Finding a crystal with a chosen effective hole mass among crystals of three elements

Among 12 crystals of three elements, we look for an effective hole mass of 0.963 mₑ. Anything within 0.070 mₑ will do. The effective hole mass comes from WC calculations in SIESTA, done for one candidate after another. The crystal structures were relaxed beforehand, with PBE.

Earlier calculations give the band gap of each candidate. They are listed below.

| candidate | structure | band gap (eV) |
|---|---|---|
| CaMgGe | half-Heusler | 0.92 |
| Pb3SeS2 | Imm2 | 0.46 |
| Si2GeN4 | P2_1/m | 3.45 |
| Cd4PbSe5 | Imm2 | 1.18 |
| Zn5Te3Se2 | R3m | 0.57 |
| Mg6ZnS7 | R-3m | 1.89 |
| Sc2GaN3 | Immm | 0.79 |
| SrMn2O4 | Fddd | 1.81 |
| Al6AsP5 | Cm | 0.52 |
| MgZn7O8 | Pm | 1.06 |
| Na2PtO3 | Fddd | 1.39 |
| GaAlN2 | Pmn2_1 | 2.79 |

For crystals of three elements, past results show a trend. When the band gap is larger, the effective hole mass is mostly larger as well. We let this guide the search.

The first candidate is Na2PtO3. Its effective hole mass comes out at 1.895 mₑ.

Since the value exceeds the target, the next candidate should have a smaller band gap. This is Pb3SeS2, at 0.46 eV, which yields 0.145 mₑ.

Fit a straight line to the last two points. The target falls at a band gap of roughly 0.89 eV. We pick CaMgGe (0.92 eV), the nearest one left. We get 1.007 mₑ.

This crystal is the one we were looking for.